## Finding the share of Al replaced by In that gives AlN (zinc blende) a chosen lattice parameter a

We want to find the share of Al replaced by In at which AlN (zinc blende) has a lattice parameter a of 4.99 Å, within 0.03 Å. To find it, we use calculations with r2SCAN, carried out in the unnamed code. Calculations are available only at the following settings: 0, 25, 50, 75 and 100 %.

The first run, at 75 %, gives 4.83 Å.

This is too low, and a single run does not show which way to go. So a second run is made at 100 %. It gives 5.00 Å. This is within the tolerance of the target, so the search ends here.